Which of 12 crystals that contain niobium comes to a transverse speed of sound of 3.228 km/s, within 0.090 km/s? Calculations with PET-OMat-S in UPET 0.3.1, made one candidate at a time, answer this.

The table below lists the mean nearest-neighbour distance of each candidate, taken from earlier calculations.

```
candidate         mean nearest-neighbour distance (Å)
NbVCN (Pmm2)                                    2.160
NbPt2Mo5 (P-4m2)                                2.586
Ta5NbC2N4 (Imm2)                                2.112
NbVO4 (P-42_1m)                                 1.993
NbVNi4 (Pmmn)                                   2.532
Ta2NbVSe8 (P-1)                                 2.548
Nb4FeS8 (F-43m)                                 2.384
Nb5Cr4W (P4/mmm)                                2.705
Nb3VP4 (Pmm2)                                   2.488
TiNbGe2 (Pmmm)                                  2.653
Hf2Nb2RuN5 (R3m)                                2.195
Nb2CrWN4 (Amm2)                                 2.166
```

The choice was guided by earlier results for crystals that contain niobium, in which a larger mean nearest-neighbour distance mostly came with a lower transverse speed of sound.

I began with Ta5NbC2N4, which gave 3.666 km/s. To bring the value down, I chose Hf2Nb2RuN5, whose mean nearest-neighbour distance is larger at 2.195 Å. Its result was 3.221 km/s. Its value matches the target of 3.228 km/s within the tolerance, so this is the crystal I was looking for.